Setting the lattice parameter a of AlIr (CsCl type) by varying the pressure

Sought: the pressure that brings the lattice parameter a of AlIr (CsCl type) to 2.9983 Å, within 0.0020 Å. Each run uses PBE in ABINIT. The choice is limited to 0, 2, 4 and 8 GPa, since calculations are possible at these settings and at no others.

The search begins at 0 GPa, with a result of 3.0160 Å. It is known that pressure usually shortens the lattice parameters. Because the current value is too high, the next run used 2 GPa and obtained 3.0076 Å. By a straight line through the last two runs, the target lies at about 4.2 GPa. Taking the nearest setting, 4 GPa, the result is 2.9994 Å. That result is within the tolerance, and the search stops after three runs.